The question is what biaxial strain in the (001) plane brings the volume per atom of Fe2Si5 (P4/mmm) to 13.544 Å³, give or take 0.060 Å³. It is settled by PBE calculations in Quantum ESPRESSO. The choice is restricted to -3, -1.5, 0, +1.5 and +3 %.

At 0 %, the first calculation gives 13.220 Å³. +1.5 % is tried next because the value so far is too low and stretching a crystal usually gives it more volume. The result is 13.538 Å³. This is close enough, and the search ends.